## Strain along [100] under uniaxial stress as a means of setting the density of SnSiO4 (C2)

Calculations with PBE in VASP 6.6.1 are used to locate the strain along [100] under uniaxial stress at which the density of SnSiO4 (C2) reaches 3.08 g/cm³ to within 0.01 g/cm³. Runs are limited to -2, -1, 0, +1 and +2 %, and no intermediate settings are available.

The initial calculation at 0 % yields 3.10 g/cm³. So far the value is too high. It is known that stretching a crystal usually lowers its density. The search therefore moves to +2 %, which gives 3.05 g/cm³. A straight line through the last two runs reaches the target at about +0.8 %. The nearest available setting is +1 %, which gives 3.08 g/cm³. This lies within the tolerance, and the search is complete after three runs in total.